Target volume per atom for GeO2 (rutile): search over biaxial strain in the (100) plane

Calculations with MACE-MPA-0 in MACE 0.3.16 are used to determine the biaxial strain in the (100) plane at which the volume per atom of GeO2 (rutile) equals 9.82 Å³, within 0.01 Å³. Runs can be performed at -1, 0, +1 and +2 %, and at no other setting.

A first calculation at 0 % gives 9.73 Å³.

It is known that stretching a crystal usually gives it more volume. As the value was too low, the search moved to +2 %, and the result was 9.92 Å³.

Linear estimation from the last two runs places the target near +0.9 %. The closest available setting, +1 %, gives 9.82 Å³.

This is within the tolerance, and the search was stopped after three runs.